To find where the density of CsRbNaYCl6 (F-43m) comes to 3.117 g/cm³, within 0.006 g/cm³, we vary the biaxial strain in the (001) plane and calculate each setting with PBEsol in GPAW. Each candidate setting must come from this list: -2.4, -1.6, -0.8 and 0 %.

The first run, at 0 %, gives 3.037 g/cm³.

The value so far is too low. Since stretching a crystal usually lowers its density, the next run moves to -0.8 %, which gives 3.076 g/cm³.

A linear estimate places the target around -1.64 %. We take the nearest setting, -1.6 %, and obtain 3.115 g/cm³.

The value falls inside the tolerance around the target, which ends the search after three runs.